Among 11 crystals of space group C2/m that contain sulfur, one with a shear modulus within 1 GPa of 15 GPa is sought. Calculations with PET-OMat-S+D3(BJ) in UPET 0.3.1 are run for one candidate at a time. Listed below is the formation energy of the candidates, as found in earlier calculations.

```json
[
  {"candidate": "ZrHfSn2Se4S4", "formation energy (eV/atom)": -0.912},
  {"candidate": "BiSbTe2S", "formation energy (eV/atom)": -0.271},
  {"candidate": "ZrHf2S6", "formation energy (eV/atom)": -1.695},
  {"candidate": "Ag2BiSbS4", "formation energy (eV/atom)": -0.305},
  {"candidate": "PtSnSe2S2", "formation energy (eV/atom)": -0.418},
  {"candidate": "Sn3Se4S2", "formation energy (eV/atom)": -0.430},
  {"candidate": "Sb6Te8S", "formation energy (eV/atom)": -0.145},
  {"candidate": "Hf3Se2S4", "formation energy (eV/atom)": -1.583},
  {"candidate": "SbSeS", "formation energy (eV/atom)": -0.274},
  {"candidate": "Zr4HfPtS12", "formation energy (eV/atom)": -1.427},
  {"candidate": "HfSnSeS3", "formation energy (eV/atom)": -1.013}
]
```

For crystals of space group C2/m that contain sulfur, earlier results suggest that the shear modulus is mostly lower where the formation energy is higher. Candidates are chosen with this in mind.

First in line is BiSbTe2S, with a shear modulus of 19 GPa.

That is too high, so a crystal with a higher formation energy comes next: Sb6Te8S, with −0.145 eV/atom. It gives 15 GPa.

Here the search is complete. This is the crystal that matches 15 GPa.